Which of 10 crystals of the Cu3Au type that contain beryllium has a lattice parameter a of 3.6446 Å, within 0.0500 Å? To answer this, the candidates are calculated one at a time with PBE in VASP 6.6.1.

The mean atomic mass is already known for all candidates. It is given in the table below.

```
candidate  mean atomic mass (u)
Be3B                        9.5
BeGa3                      54.5
VBe3                       19.5
BeS3                       26.3
EuBe3                      44.7
BeTe3                      98.0
Mg3Be                      20.5
BeH3                        3.0
BeSe3                      61.5
HfBe3                      51.4
```

The choice is guided by earlier results. For crystals of the Cu3Au type that contain beryllium, those with a higher mean atomic mass mostly show a larger lattice parameter a.

1. The first calculation is for BeTe3. Its lattice parameter a is 4.6568 Å.
2. This is too high. So the next candidate should have a lower mean atomic mass. It is HfBe3, with a mean atomic mass of 51.4 u. It gives 3.6776 Å.

This crystal fits. Two runs were made in all.